The target is a band gap of 3.49 eV, within 0.10 eV. There are 12 crystals that contain tin to choose from. Candidates are calculated one by one, using PBE in Quantum ESPRESSO. We start from known values. Earlier calculations give the formation energy of all candidates, listed here.

| candidate | structure | formation energy (eV/atom) |
|---|---|---|
| Ba2RuSnO6 | P4/mmm | −1.924 |
| SnPbTeS | P4/mmm | −0.345 |
| BaSrTiSnO6 | F-43m | −2.636 |
| SrHfTiSnO6 | F-43m | −2.769 |
| CaSc2SnO6 | R3 | −2.852 |
| Cs4ZrSnI12 | R-3m | −1.244 |
| SiGe2Sn3O12 | P2 | −1.622 |
| ZnNiSn2 | P-3m1 | −0.141 |
| Si3GeSn4 | Pm | 0.150 |
| ZrHfNi2Sn2 | R3m | −0.655 |
| Si2SnC3 | P3m1 | 0.372 |
| SiSn | Pmma | 0.162 |

The choice is guided by earlier results. In crystals that contain tin, the formation energy and the band gap mostly move in opposite directions. A higher formation energy points to a smaller band gap.

First comes BaSrTiSnO6. Its result is 2.87 eV. The result is below the target. A crystal with a lower formation energy is needed. CaSc2SnO6 has a formation energy of −2.852 eV/atom, and it gives 3.46 eV. That is close enough to 3.49 eV. So this crystal is the answer. It took two runs.